This search fixes the biaxial strain in the (010) plane for which Mo2SeS3 (Pmn2_1) reaches an in-plane stress of -9.134 GPa, give or take 0.800 GPa. Calculations: PBE+D3(BJ), VASP 6.6.1. We can run the calculations only at -3, -1.5, +1.5 and +3 %.

We start at -1.5 % and get -4.225 GPa. So far the value is too high, and more stretching needs more tensile stress. This points to -3 % as the next setting. It gives -8.920 GPa. The value is close enough to -9.134 GPa, so the search closes after two runs.